Using PET-OMAD-S in UPET, we went through 11 crystals that contain iridium one candidate at a time, looking for one with a mean nearest-neighbour distance of 2.67 Å, within 0.01 Å. For guidance we list the known mean atomic mass of each candidate:

```
candidate    structure  mean atomic mass (u)
CuIr3            P-6m2                 160.1
Ti3Ir3Si2Ge        P-6                  94.3
IrSbS            P2_13                 115.3
TaNbIr6          P-6m2                 178.4
Y2CuIr          P4/mmm                 108.4
Cu2AgIr           P3m1                 106.8
PdIr2           I4/mmm                 163.6
PtIr7             Cmmm                 192.6
Ti2Zn5Ir        I4/mmm                  76.9
Ir3WO8             R-3                  74.0
IrSi2         fluorite                  82.8
```

For crystals that contain iridium, earlier results indicate that the mean nearest-neighbour distance is mostly larger where the mean atomic mass is higher. We rely on this when choosing candidates.

For CuIr3, the first candidate, we obtain 2.65 Å.

The value lies below the target, so we move to PdIr2, whose higher mean atomic mass of 163.6 u should help. It gives 2.66 Å.

That result lies within the tolerance, which makes this crystal the one sought. The search took two runs in total.